We search 12 crystals that contain sulfur for a band gap of 1.718 eV. The tolerance is 0.090 eV. Candidates are calculated one after the other with PBE in VASP 6.6.1.

The formation energy of the candidates, from earlier calculations, is listed below.

| candidate | structure | formation energy (eV/atom) |
|---|---|---|
| Zr3Hf2S10 | I4/mmm | −1.250 |
| ZrSi4Sn3S2O14 | Pm | −2.007 |
| NaLiSO4 | P6_3 | −1.850 |
| SrIn2S4 | Cccm | −1.039 |
| GeS | rock salt | −0.202 |
| Fe4TeS7 | R3 | −0.383 |
| K2Hg3Ge2S8 | C2 | −0.533 |
| Cd8Te3Se4S | R3m | −0.539 |
| CoNiSeS | P-6m2 | −0.213 |
| NaS | CsCl type | −0.455 |
| MgCd2HgS4 | Amm2 | −0.696 |
| Li4S3O | P3m1 | −1.021 |

For crystals that contain sulfur, formation energy and band gap mostly move in opposite directions in earlier results. A higher formation energy therefore suggests a smaller band gap. The search begins with NaS, which gives 0.000 eV. Since this is too low, a crystal with a lower formation energy is taken next: SrIn2S4, with a formation energy of −1.039 eV/atom, which gives 2.175 eV. Linear estimate: a formation energy of about −0.916 eV/atom. Nearest remaining candidate: Li4S3O, at −1.021 eV/atom. Result: 0.582 eV. The search ended without a match. The results so far and the search rule place the wanted formation energy between −1.039 eV/atom and −1.021 eV/atom. No untried candidate falls in that range. The closest result was that of SrIn2S4, at 2.175 eV.